Matching a target density within crystals that contain lithium

Aim: among 10 crystals that contain lithium, find one with a density of 9.8 g/cm³, within 0.2 g/cm³. Candidates are calculated one by one with PET-OMAD-S in UPET.

The mean atomic mass of each candidate is already known:

| candidate | mean atomic mass (u) |
|---|---|
| LiAlPBr (R3m) | 36 |
| Li4Al4Si3Ge (P-43m) | 24 |
| Li2MgAg3 (P-3m1) | 60 |
| K2LiSb (Cmcm) | 52 |
| LiPd3 (Cu3Au type) | 82 |
| BaSrLi2P2 (Imm2) | 50 |
| LiGa2Ru (Heusler) | 62 |
| LiGaS2 (P2_1) | 35 |
| LiLaGeP2 (Pmmm) | 56 |
| Li2CO3 (C2/m) | 12 |

Earlier results for crystals that contain lithium show that a higher mean atomic mass mostly goes with a higher density, which guides the choice.

First candidate: LiGaS2, with a density of 2.9 g/cm³.

The result is too low. Next comes LiPd3, whose mean atomic mass is higher (82 u). It gives 9.8 g/cm³.

LiPd3 meets the target with 9.8 g/cm³, after two runs.